## Search among crystals that contain oxygen for a crystal with a given effective electron mass

Among 12 crystals that contain oxygen, a crystal with an effective electron mass of 0.779 mₑ, within 0.040 mₑ, was sought. Candidates were calculated one after another using r2SCAN in the unnamed plane-wave code. Values of minimum direct gap for each candidate, taken from earlier calculations, were as follows.

```
candidate           minimum direct gap (eV)
HfO2 (Pca2_1)                          5.16
Mg2ZnCdO4 (P3m1)                       1.25
ZrSnPb2O6 (Pmm2)                       3.26
CaZnC2O6 (R-3)                         5.71
ZnO (rock salt)                        3.01
La2ScInO6 (P2_1/c)                     4.33
ScAlGa2O6 (C2/m)                       2.50
SrPbO3 (I4/mcm)                        0.40
Na2TaNbO6 (R3)                         3.29
SrSc2ZrO6 (P4/mmm)                     1.75
La2ScInO6 (C2/m)                       4.88
TaNbAg2O6 (R3)                         2.39
```

Earlier results for crystals that contain oxygen showed that those with a larger minimum direct gap mostly had a larger effective electron mass. This guided the choice of candidates.

The first calculation, for Mg2ZnCdO4, gave 0.308 mₑ. Being too low, the value called for a crystal with a larger minimum direct gap. ScAlGa2O6, at 2.50 eV, was chosen and gave 0.372 mₑ. To bring the value up toward the target, Na2TaNbO6 was taken next for its larger minimum direct gap of 3.29 eV. The result was 0.761 mₑ. This crystal was within the tolerance of the target, and the search ended after three runs.